# Locating a desired elastic constant C11 among crystals that contain oxygen

Which of 14 crystals that contain oxygen has an elastic constant C11 of 356 GPa, within 10 GPa? Candidates were calculated one after another with SevenNet-0 in SevenNet.

Earlier calculations provide the formation energy for every candidate, as given below.

<table>
<tr><th>candidate</th><th>formation energy (eV/atom)</th></tr>
<tr><td>LuScO3 (P3m1)</td><td>−3.55</td></tr>
<tr><td>Al3BiO6 (R3)</td><td>−2.47</td></tr>
<tr><td>Sc2Zn2CdO6 (R3m)</td><td>−2.28</td></tr>
<tr><td>KBa4Sb3O (I4/mcm)</td><td>−1.34</td></tr>
<tr><td>SrCaTa2O6 (P4/mmm)</td><td>−2.84</td></tr>
<tr><td>SiPbO4 (F-43m)</td><td>−1.59</td></tr>
<tr><td>TaNbPb2O6 (P4/mmm)</td><td>−2.02</td></tr>
<tr><td>ZrHfSn2O6 (R3m)</td><td>−2.52</td></tr>
<tr><td>InAg3O2 (R-3m)</td><td>−0.25</td></tr>
<tr><td>BaCaZr2O6 (Fm-3m)</td><td>−3.18</td></tr>
<tr><td>Al2Tl2SO3 (R-3m)</td><td>−1.83</td></tr>
<tr><td>MgSb2O6 (P-42_1m)</td><td>−1.68</td></tr>
<tr><td>TaNbAg2O6 (R3)</td><td>−1.91</td></tr>
<tr><td>HfTiCO (P4/mmm)</td><td>−1.65</td></tr>
</table>

Guided by earlier results for crystals that contain oxygen, candidates were chosen on the basis that a higher formation energy mostly goes with a lower elastic constant C11 among them. Starting with Al3BiO6, we obtain an elastic constant C11 of 318 GPa. With the value below the target, we turned to SrCaTa2O6, whose formation energy is lower at −2.84 eV/atom, giving 352 GPa. The search among crystals stopped here, with the sought crystal identified after two runs.